This section determines the biaxial strain in the (11-20) plane at which the volume per atom of MgGaAu2 (P6_3/mmc) equals 18.76 Å³ to within 0.01 Å³, using PET-OMat-S calculations in UPET 0.3.1. Only the settings 0, +0.5, +1 and +1.5 % are accessible to the calculations.

A first calculation at 0 % gives 18.66 Å³. The current value is too low. It is known that stretching a crystal usually gives it more volume. The search therefore moves to +1 %, which yields 18.85 Å³. A straight line through the last two runs reaches the target at about +0.53 %. The nearest available setting, +0.5 %, gives 18.76 Å³. The target, 18.76 Å³, is thus reached within the tolerance after three runs.

For reference, the runs described above are tabulated below in the sequence in which they were carried out.

```
strain (%)  volume per atom (Å³)
0                          18.66
1                          18.85
0.5                        18.76
```